RuP2 (Pnnm): search over share of Ru replaced by Os for a target density

Using PBEsol in the unnamed code, I vary the share of Ru replaced by Os until the density of RuP2 (Pnnm) is 6.6 g/cm³ to within 0.2 g/cm³. My runs have to be done at one of 0, 25, 50, 75 and 100 %.

At 0 % the result is 6.3 g/cm³.

My starting point was already at the end of the range, and the result there was too low. That leaves only one direction to go, so the next run was 50 %, which gave 8.0 g/cm³.

I picked 25 %, between 0 % and 50 %, because the target lies between their results. It gives 7.1 g/cm³.

Neither 0 % nor 25 % gets within tolerance of the target, although 6.6 g/cm³ lies between their results and they are adjacent settings. I note 0 % as the closest, with 6.3 g/cm³. A straight line through both results crosses 6.6 g/cm³ at about 9 %.